Dependence of the lattice parameter c of Ge2TeS (P4/mmm) on pressure

The pressure at which the lattice parameter c of Ge2TeS (P4/mmm) reaches 5.595 Å, within 0.009 Å, is sought by calculations with PBE in VASP 6.6.1. The available settings are limited to 0, 1.5, 3 and 6 GPa.

At 3 GPa, a value of 5.671 Å is obtained in the first run. Because pressure usually shortens the lattice parameters, and the value so far is too high, the search was moved to 6 GPa. A value of 5.593 Å was found. The tolerance is met, and the search is concluded after two runs.